Our question: at what strain along [1-100] under uniaxial stress does the volume per atom of TiMo2Si2C5 (R3m) reach 11.87 Å³, within 0.01 Å³? We answer it with SevenNet-0 calculations in SevenNet 0.13.0. Keep in mind that we cannot pick any setting we like. Runs exist for 0, +1.5, +3 and +4.5 % and nothing else.

We begin with a run at +4.5 %. It returns 11.99 Å³.

We are too high at the moment. Recall that stretching a crystal usually gives it more volume. This points us to +1.5 %, which gives 11.90 Å³.

Fit a straight line to the last two points. The target falls at roughly +0.5 %. So we run at 0 %, the nearest setting. We get 11.85 Å³.

Neither 0 % nor +1.5 % works. They are neighbouring settings, and the target of 11.87 Å³ lies between their results, but outside the tolerance of each. The best we can offer is 0 %, with 11.85 Å³. A straight line between the two points crosses the target at about +0.6 %.